## Search for a chosen maximum zone-centre phonon frequency without LO shift among crystals that contain tantalum

The search looks among 10 crystals that contain tantalum for one with a maximum zone-centre phonon frequency without LO shift of 250.23 cm⁻¹, within 20.00 cm⁻¹. Each candidate is calculated in turn with PET-OMat-S in UPET 0.3.1.

The mean atomic mass is already available for each candidate. It is shown in the table.

<table>
<tr><th>candidate</th><th>structure</th><th>mean atomic mass (u)</th></tr>
<tr><td>Ta2WSi6</td><td>C222</td><td>79</td></tr>
<tr><td>TaNbWC3</td><td>I4mm</td><td>82</td></tr>
<tr><td>TaNbS5</td><td>Amm2</td><td>62</td></tr>
<tr><td>TaMo2</td><td>P4/mmm</td><td>124</td></tr>
<tr><td>TiTa5C2N4</td><td>Cm</td><td>86</td></tr>
<tr><td>TaVSi4</td><td>P6_222</td><td>57</td></tr>
<tr><td>HfTiTa2O8</td><td>Cmm2</td><td>60</td></tr>
<tr><td>Ti3Ta3SiGe2</td><td>P-62m</td><td>96</td></tr>
<tr><td>TaNb2</td><td>Fmmm</td><td>122</td></tr>
<tr><td>Ta2W4Mo</td><td>R-3m</td><td>170</td></tr>
</table>

Earlier results for crystals that contain tantalum show that those with a higher mean atomic mass mostly have a lower maximum zone-centre phonon frequency without LO shift. This trend guided the choice of candidates. The search begins with TiTa5C2N4, which gives 758.82 cm⁻¹. The value is too high. The search moves to a higher mean atomic mass. Ta2W4Mo, with 170 u, gives 227.42 cm⁻¹. This falls short of the target. TaMo2 is chosen next, since its mean atomic mass of 124 u is lower. The result is 249.43 cm⁻¹. This crystal is the one sought. The search needed three runs in total.